# Biaxial strain in the (0001) plane needed for the target mean nearest-neighbour distance of Ni3SO6 (R3)

Goal: the biaxial strain in the (0001) plane at which the mean nearest-neighbour distance of Ni3SO6 (R3) reaches 1.8134 Å, within 0.0009 Å. Calculations with PBE in the unnamed code answer this. Runs are possible only at -0.75, 0, +0.75 and +1.5 %.

Run 1 at +0.75 % gives 1.8107 Å.

So far the result is too low, and stretching a crystal usually moves its atoms apart. The search therefore moves to +1.5 %, giving 1.8152 Å. The target of 1.8134 Å lies between the results for +0.75 % and +1.5 %, which are neighbouring settings, but neither result is within tolerance. The closest is +1.5 %, with 1.8152 Å. A straight line between the two results reaches the target at about +1.20 %.